We search 14 crystals that contain nickel for one with a maximum zone-centre phonon frequency without LO shift of 220.55 cm⁻¹, allowing 6.00 cm⁻¹ either way. Each candidate is calculated on its own, with HSE06 in the unnamed code. Each candidate's mean nearest-neighbour distance is known from earlier calculations, as shown in this table:

| candidate | structure | mean nearest-neighbour distance (Å) |
|---|---|---|
| Al4Ni3Ru | P4/mmm | 2.4994 |
| BaNiCu2 | R3m | 2.5925 |
| NiGe | Pnma | 2.3248 |
| Ni3Sn4 | C2/m | 2.5734 |
| In2Ni | P4/mmm | 2.6701 |
| Al2Ni3Cu | P4/mmm | 2.4478 |
| NiCuPdSb | Pmmm | 2.6488 |
| NiCuPd4Sn2 | Pmmm | 2.7005 |
| BaZn2Ni | R3m | 2.6584 |
| Sr2NiCuSb2 | P-6m2 | 2.8301 |
| InNiAuSn | P3m1 | 2.6223 |
| CoNi | CsCl type | 2.4623 |
| Al2NiPt | Heusler | 2.5758 |
| CoNi3 | Cu3Au type | 2.5013 |

Here is a helpful pattern from earlier results: among crystals that contain nickel, the maximum zone-centre phonon frequency without LO shift mostly falls as the mean nearest-neighbour distance rises. So we let the mean nearest-neighbour distance guide our choice. We begin with Al2Ni3Cu, and the result is 361.34 cm⁻¹. That is too high, so next we try a crystal with a larger mean nearest-neighbour distance: NiCuPd4Sn2, whose mean nearest-neighbour distance is 2.7005 Å. It gives 215.00 cm⁻¹. So this is the crystal we were looking for, and the search stops here after two runs.